# Finding a given density of states near the Fermi level among films that contain iridium

The target is a density of states near the Fermi level of 0.780 states/eV per atom, within 0.030 states/eV per atom, among 10 films that contain iridium. Each candidate's density of states near the Fermi level is calculated in turn with PBEsol in VASP.

Previous calculations provide the mean nearest-neighbour distance for all candidates, as follows:

```
candidate        crystal structure                     film  mean nearest-neighbour distance (Å)
Ir6Ru(100)                    C2/m                   12.7 Å                               2.6339
RhIrO4(010)                   Cmmm                   12.7 Å                               1.9470
PtIrSi2(010)                Pmc2_1                    6.0 Å                               2.3184
IrWO4(001)                  P2_1/c                    7.8 Å                               1.8950
CoIr2(001)                    C2/c                   10.8 Å                               2.5758
Cs2IrCl6(111)                Fm-3m                   17.5 Å                               2.5977
IrO2(100)                   rutile                    6.7 Å                               1.9514
FeIrRu(0001)                     –  13 Å, Fe at the surface                               2.6005
Ti2AlCo2Ir(010)               Amm2                    7.5 Å                               2.4238
PdIr(11-20)                   R-3m                    9.5 Å                               2.6362
```

For films that contain iridium, earlier results show a higher density of states near the Fermi level mostly in those with a larger mean nearest-neighbour distance. The search follows this.

1. The search begins with PtIrSi2(010), whose density of states near the Fermi level is 0.433 states/eV per atom.
2. The result is below the target, so I took Cs2IrCl6(111), with a larger mean nearest-neighbour distance of 2.5977 Å. It gives 0.760 states/eV per atom.

That meets the target of 0.780 states/eV per atom, and the search stops after two runs.